**The electron affinity of films with (11-20) faces: a targeted search**

The question addressed here is which of 9 films with (11-20) faces reaches an electron affinity of 2.976 eV, allowing a deviation of 0.060 eV. Candidates were calculated singly with HSE06@PBE in GPAW. Structural relaxation was carried out beforehand with PBE, and the resulting structures were used without further change.

Values of the band gap from earlier calculations are available for all candidates and are shown in the table.

| candidate | crystal structure | film | band gap (eV) |
|---|---|---|---|
| ZnCdSe2(11-20) | P3m1 | 4.2 Å | 3.2 |
| GaAlSb2(11-20) | R3m | 6.6 Å | 0.6 |
| PbSbAsO6(11-20) | P312 | 5.2 Å | 4.4 |
| ZnSe(11-20) | wurtzite | 8.1 Å | 3.0 |
| Mg3Se2S(11-20) | P3m1 | 6.2 Å | 3.6 |
| SrPbTe2(11-20) | R-3m | 7.1 Å | 1.1 |
| YAlO3(11-20) | R-3c | 10.6 Å | 5.6 |
| GaInP2(11-20) | P3m1 | 8.1 Å | 2.3 |
| KYS2(11-20) | R-3m | 4.1 Å | 4.1 |

Within films with (11-20) faces, the band gap and the electron affinity have mostly moved in opposite directions in earlier results, those with a larger band gap having a smaller electron affinity. The next candidate is chosen accordingly.

1. For ZnSe(11-20), the first candidate, the calculated electron affinity is 3.561 eV.
2. The value lies above the target. KYS2(11-20), whose band gap is larger at 4.1 eV, is therefore calculated next and gives 1.958 eV.
3. Linear estimate from the last two points: target at a band gap of about 3.4 eV. Closest remaining candidate: ZnCdSe2(11-20), at 3.2 eV. Result: 3.439 eV.
4. Linear estimate from the last two results: a band gap of about 3.5 eV. The closest remaining candidate is Mg3Se2S(11-20), at 3.6 eV. It gives 3.009 eV.

Mg3Se2S(11-20) meets the target with 3.009 eV.